The aim is to find the share of Te replaced by S at which HgTe (zinc blende) has a maximum zone-centre vibration frequency of 218.68 cm⁻¹, to within 7.00 cm⁻¹. The runs use PBEsol in VASP 6.6.1. We can only run the calculations at 0, 25, 50, 75 and 100 %.

The first run, at 50 %, gives 236.04 cm⁻¹.

Since the value is too high and one run cannot tell the direction, we also run at 75 %. The result is 246.66 cm⁻¹.

Following a straight line through the two latest results, the target should lie near 9 %. The run at 0 %, the nearest setting, gives 132.44 cm⁻¹.

Between 0 % and 50 % the value crosses the target, so we place the next run at 25 %. The result is 217.52 cm⁻¹.

This is within the tolerance, so the search ends here.

Interpolated between the results, the setting for exactly 218.68 cm⁻¹ is about 26.6 %.